One by one, 11 crystals of four elements can be calculated with PET-OMAD-S in UPET 0.3.1. The question is which of them has a maximum zone-centre phonon frequency without LO shift of 274 cm⁻¹, within 20 cm⁻¹.

Earlier calculations give the mean nearest-neighbour distance of each candidate, as listed below.

```
candidate           mean nearest-neighbour distance (Å)
SrCuAgGe2 (I-4m2)                                 2.682
ZrTaVSi6 (P2)                                     2.534
AlGa2Sb2P (P3m1)                                  2.501
GaIn2AsN2 (Imm2)                                  2.164
In2CuAsTe2 (I-4m2)                                2.603
Mg2Hg2Te3Se (Fmm2)                                2.685
Y2Sc2Al3N7 (Cm)                                   2.034
Zr3TiNb2N6 (Pm)                                   2.180
AlGaIn4N6 (P3m1)                                  2.044
BBiAsP (R3m)                                      2.166
InCdS2Br (C2/m)                                   2.626
```

A pattern from earlier results for crystals of four elements helps here: those whose mean nearest-neighbour distance is larger mostly have a maximum zone-centre phonon frequency without LO shift that is lower.

1. First up is AlGaIn4N6, which gives 730 cm⁻¹.
2. The value is above the target, so the next choice is InCdS2Br, with a larger mean nearest-neighbour distance of 2.626 Å, and it gives 277 cm⁻¹.

That is close enough to the target to end the search, after two runs, with this crystal.